**Sifting through crystals of space group Fd-3m in pursuit of a given band gap**

Here the search runs over 10 crystals of space group Fd-3m: the aim is a band gap of 5.4 eV, within 0.1 eV, and each candidate is calculated on its own with LDA in the unnamed code.

The candidates and their known values of mean atomic mass are these:

```json
[
  {"candidate": "SiO2", "mean atomic mass (u)": 20.0},
  {"candidate": "GdRh2", "mean atomic mass (u)": 121.0},
  {"candidate": "Ti2C", "mean atomic mass (u)": 35.9},
  {"candidate": "HoPt2", "mean atomic mass (u)": 185.0},
  {"candidate": "NbCr2", "mean atomic mass (u)": 65.6},
  {"candidate": "Sb2O3", "mean atomic mass (u)": 58.3},
  {"candidate": "Si3N4", "mean atomic mass (u)": 20.0},
  {"candidate": "Ge", "mean atomic mass (u)": 72.6},
  {"candidate": "LuAl2", "mean atomic mass (u)": 76.3},
  {"candidate": "SnS2", "mean atomic mass (u)": 60.9}
]
```

Previous results for crystals of space group Fd-3m suggest a useful rule: where the mean atomic mass is higher, the band gap is mostly smaller. The search makes use of this.

The search opens with GdRh2, and the result is 0.0 eV. The result falls short, pointing to a crystal with a lower mean atomic mass. We take SiO2, at 20.0 u, and obtain 5.3 eV. With that result, the search has found its crystal, after two runs.